Strain normal to the plane of HfTiPb2O6 (P4mm) as a function of biaxial strain in the (100) plane

The biaxial strain in the (100) plane at which HfTiPb2O6 (P4mm) has a strain normal to the plane of -0.88 % (tolerance 0.09 %) is determined from a series of PBE calculations with the unnamed code. Calculations are available only at -1.5, -0.75, +0.75 and +1.5 %.

The search begins at -1.5 % with a result of 0.95 %. The result is too high. The next setting, -0.75 %, was taken on the side indicated by the fact that a crystal that is stretched in a plane usually gets thinner across it. It gave 0.47 %. A straight line through the last two runs reaches the target at about +1.36 %. The nearest available setting is +1.5 %, which gives -0.86 %. This satisfies the tolerance for the target value -0.88 %, and the search ends after three runs.